For HfSnO4 (P-4m2), the aim is a change in volume per atom of −4.397 % within 0.200 %. The pressure is varied, and each setting is calculated with r2SCAN in GPAW. We were able to run the calculations at 3, 6, 9 and 12 GPa, and at no other settings.

A first calculation at 3 GPa gives a value of −1.606 %.

With the first run at the extreme setting and its value too high, there is no room to move outward. The search proceeds with 6 GPa and obtains −3.050 %.

From a straight line through the latest two values, the target falls at roughly 8.8 GPa. Running the nearest setting, 9 GPa, gives −4.362 %.

This is within the tolerance of the target, so the search ends here.